**Which of the crystals of two elements reaches a wanted Young's modulus**

I look among 15 crystals of two elements for one with a Young's modulus of 241 GPa within 9 GPa, calculating each candidate in turn with PW91 in SIESTA 5.4.2. The table gives the mean nearest-neighbour distance of each candidate, taken from earlier calculations.

| candidate | mean nearest-neighbour distance (Å) |
|---|---|
| VH2 (fluorite) | 1.822 |
| SnO (rock salt) | 2.571 |
| SrCl2 (fluorite) | 3.050 |
| MgO (zinc blende) | 2.005 |
| LaGa2 (P6/mmm) | 2.790 |
| OsSi (P2_13) | 2.394 |
| TaCo3 (Cu3Au type) | 2.567 |
| Li3Bi (Fm-3m) | 2.925 |
| MgAu (CsCl type) | 2.851 |
| CdO (rock salt) | 2.386 |
| LuIn3 (Cu3Au type) | 3.261 |
| LiPt3 (Cu3Au type) | 2.744 |
| InAs (zinc blende) | 2.685 |
| SrBr2 (fluorite) | 3.226 |
| SrI2 (fluorite) | 3.490 |

For crystals of two elements, a larger mean nearest-neighbour distance has mostly gone with a lower Young's modulus in earlier results, and this guided my choice. I start with SrBr2, whose Young's modulus comes out at 27 GPa. Since the value is below the target, I choose CdO, whose mean nearest-neighbour distance is smaller at 2.386 Å. Its result is 140 GPa. To bring the value up, I pick VH2, with a smaller mean nearest-neighbour distance (1.822 Å), and get 240 GPa. It matches the target of 241 GPa, so the search ends with this crystal.